## A crystal with a chosen Young's modulus, picked from crystals that contain lutetium

Question: which of 14 crystals that contain lutetium has a Young's modulus of 135.98 GPa, within 8.00 GPa? The Young's modulus is calculated with PBEsol in the unnamed code, one candidate at a time.

Volume per atom for each candidate, from earlier calculations:

| candidate | structure | volume per atom (Å³) |
|---|---|---|
| Lu2Se3 | Immm | 26.36 |
| Lu2AlGaB8 | Amm2 | 9.78 |
| LuTaO4 | Cmc2_1 | 12.97 |
| LuPt4P2 | P4_2/mnm | 15.79 |
| Lu3Si5N9O | Pbcm | 11.53 |
| Lu5Y2GaN8 | P4/mmm | 13.03 |
| LuB2C2 | P4/mbm | 9.47 |
| LuAu | CsCl type | 21.04 |
| LuNbO4 | P2_1 | 11.49 |
| LuGaO3 | R-3 | 11.48 |
| LuMnRh2 | Heusler | 15.72 |
| LuAl2GaO6 | Cm | 10.83 |
| Lu3YO6 | Pm | 12.69 |
| LuScAs2O8 | I-4m2 | 12.04 |

For crystals that contain lutetium, earlier results indicate that the Young's modulus is mostly lower where the volume per atom is larger. The search uses this to decide which candidate to try.

The first candidate is LuTaO4. Its Young's modulus is 162.16 GPa. Above the target. A larger volume per atom is needed, so LuMnRh2 comes next, with 15.72 Å³. Its result is 152.11 GPa. A linear estimate from the last two results gives a volume per atom of about 20.13 Å³. The nearest candidate left is LuAu (21.04 Å³). Result: 111.27 GPa. The result is below the target. LuPt4P2 has a smaller volume per atom (15.79 Å³) and is tried next. It gives 136.28 GPa. This is the crystal searched for. The search ends.